Among 12 crystals of space group P3m1 that contain iodine, we want one with a density of 6.50 g/cm³, accepting a deviation of up to 0.20 g/cm³. The candidates are run one by one with PBE+D3(BJ) in VASP. The candidates and their known mean atomic mass are listed in the table.

```json
[
  {"candidate": "ZnCdAsI", "mean atomic mass (u)": 95},
  {"candidate": "Be2PI", "mean atomic mass (u)": 44},
  {"candidate": "PtPI", "mean atomic mass (u)": 118},
  {"candidate": "Sc2Te2ICl", "mean atomic mass (u)": 85},
  {"candidate": "Mg2IBr3", "mean atomic mass (u)": 69},
  {"candidate": "Be2BiI", "mean atomic mass (u)": 88},
  {"candidate": "HfAsI", "mean atomic mass (u)": 127},
  {"candidate": "BiTeI", "mean atomic mass (u)": 154},
  {"candidate": "Sb2Te2ICl", "mean atomic mass (u)": 110},
  {"candidate": "LiAuIBr", "mean atomic mass (u)": 103},
  {"candidate": "TaBiI", "mean atomic mass (u)": 172},
  {"candidate": "ZnHgAsI", "mean atomic mass (u)": 117}
]
```

We let earlier results guide the search. For crystals of space group P3m1 that contain iodine, those with a higher mean atomic mass have mostly shown a higher density.

For the first candidate, TaBiI, the result is 10.83 g/cm³. The result is above the target, which points to a crystal with a lower mean atomic mass. Next is ZnCdAsI (95 u), giving 5.40 g/cm³. The last two results define a straight line that reaches the target at a mean atomic mass of about 111 u. Among those left, Sb2Te2ICl is closest (110 u), and its result is 5.57 g/cm³. That is too low, so the next candidate should have a higher mean atomic mass. We chose HfAsI, whose mean atomic mass is 127 u, and it gives 7.72 g/cm³. A straight line through the last two results puts the target at a mean atomic mass of about 117 u. Of the remaining candidates, ZnHgAsI (117 u) comes nearest, and it gives 6.63 g/cm³. With this value inside the tolerance, the search is complete and this crystal is the answer.